Task: among 13 crystals of space group Imma that contain fluorine, find one with a volume per atom of 15.4 Å³, within 0.2 Å³. Each candidate is calculated separately with PBE+U in VASP.

Below, the known mean atomic mass of each candidate is listed:

| candidate | mean atomic mass (u) |
|---|---|
| CaLiFe2F7 | 27 |
| RbZnNiF6 | 36 |
| CsZnCrF6 | 40 |
| Li2ScFeF7 | 23 |
| CsMnZnF6 | 41 |
| Ni2AgAuF7 | 50 |
| RbCdFeF6 | 41 |
| RbMnPdF5 | 43 |
| Zn2FeAgF7 | 39 |
| KVFeF6 | 29 |
| AlTl2CoF7 | 57 |
| Na2MgMnF7 | 23 |
| Na2VNiF7 | 26 |

The choice is guided by earlier results for crystals of space group Imma that contain fluorine, where a larger volume per atom is mostly found together with a higher mean atomic mass.

We start with RbMnPdF5. Its volume per atom comes out as 17.1 Å³. The result is too high, so the search moves to a lower mean atomic mass. For RbZnNiF6, with 36 u, the value is 15.5 Å³. The search among the candidates therefore ends with this crystal, whose result lies within the tolerance.